# Which of the crystals that contain arsenic has the wanted band gap?

Which of 15 crystals that contain arsenic has a band gap of 0.99 eV, within 0.06 eV? We calculate the band gap with PBEsol in SIESTA, one candidate at a time. Before these calculations, the structures had been relaxed with another method, r2SCAN. Before the search begins, the mean atomic mass is known for every candidate. The table lists these values.

| candidate | mean atomic mass (u) |
|---|---|
| Al2Ga5Bi3As4 (R3m) | 95 |
| Ga2InAsN2 (P3m1) | 60 |
| InAs (wurtzite) | 95 |
| CuAg2AsS4 (I-4) | 60 |
| Al4AsP3 (Cm) | 34 |
| Al2Ga3SbAs3N3 (P31m) | 54 |
| Ga2InSb2As (Cm) | 95 |
| CaAlAsO (P6_3mc) | 39 |
| Al6Sb3As2P (Pm) | 59 |
| K4CdAs2 (R-3m) | 60 |
| In5As3P2 (Imm2) | 86 |
| B2AsP (R3m) | 32 |
| In8As5P3 (P2) | 87 |
| BaMg2AsP (P4mm) | 58 |
| Al5GaAs6 (P-4m2) | 55 |

We can narrow the search with a trend seen in earlier results for crystals that contain arsenic: those with a higher mean atomic mass mostly have a smaller band gap.

The search starts with Al2Ga3SbAs3N3, which gives 0.00 eV. Since the result is below the target, we look for a lower mean atomic mass. B2AsP, at 32 u, gives 1.02 eV. That is close enough to 0.99 eV, and the search among the crystals is complete.